# Finding the biaxial strain in the (001) plane at which WMo (Cmmm) reaches a target Fermi velocity

In this protocol the biaxial strain in the (001) plane is varied until the Fermi velocity of WMo (Cmmm), calculated with PBEsol in GPAW 26.7.0, matches 7.91 ×10⁵ m/s within 0.01 ×10⁵ m/s. Within the present set of calculations, the setting can take only the values -4.5, -3, -1.5 and 0 %, and values in between are not accessible.

We begin at 0 %, where the calculation yields 7.75 ×10⁵ m/s.

The extreme setting used in the first run produced a value that was too low, which leaves only one side of the range open. The run with -3 % follows and gives 7.99 ×10⁵ m/s.

A straight line through the last two runs reaches the target at about -2.0 %. The nearest available setting is -1.5 %, and there the calculation gives 7.91 ×10⁵ m/s.

That is close enough to the target, so the search stops at this point, having taken three runs.